Using r2SCAN in VASP, we look for the pressure that brings the mean nearest-neighbour distance of CsOs2O6 (Fd-3m) to 2.0188 Å, within 0.0020 Å. The set of allowed settings is limited to 0, 3, 6, 9 and 12 GPa.

At 6 GPa, the first run gives a value of 2.0340 Å. We know that pressure usually brings the atoms closer together. With the current value too high, this points to 9 GPa as the next setting, which gives 2.0245 Å. The last two runs define a straight line, which crosses the target at about 10.8 GPa. At 12 GPa, the nearest available setting, the result is 2.0156 Å. Neither 9 GPa nor 12 GPa gives a result within the tolerance, although 2.0188 Å lies between their results and no setting exists between them. Of the two, 12 GPa is closer, with 2.0156 Å. If we draw a straight line between the two results, it meets the target at about 10.9 GPa.